## Tuning the effective electron mass of K3Cu3As2 (R-3m) by biaxial strain in the (0001) plane

We searched for the biaxial strain in the (0001) plane that brought the effective electron mass of K3Cu3As2 (R-3m) to 0.469 mₑ, to within 0.008 mₑ, using GLLB-SC calculations in GPAW. All crystal structures had been relaxed beforehand using r2SCAN. Only a fixed set of settings was available for the simulations: -3, -1.5, 0 and +3 %.

Starting at -3 %, the calculation returned 0.414 mₑ.

An extreme setting opened the search and produced a value below the target. The next step therefore went the only way left, to -1.5 %, where the result was 0.452 mₑ.

The result moved toward the target without reaching it, so the search continued to 0 %, which gave 0.494 mₑ.

The search ended without a match. Between -1.5 % and 0 %, adjacent in the list of settings, the result passed through 0.469 mₑ, but neither run was close enough. The nearer result belonged to -1.5 %, at 0.452 mₑ. Drawing a straight line between the two suggested the target would be reached at roughly -0.9 %.

For reference, the runs appear below in the sequence in which they were performed.

| strain (%) | electron mass (mₑ) |
|---|---|
| -3 | 0.414 |
| -1.5 | 0.452 |
| 0 | 0.494 |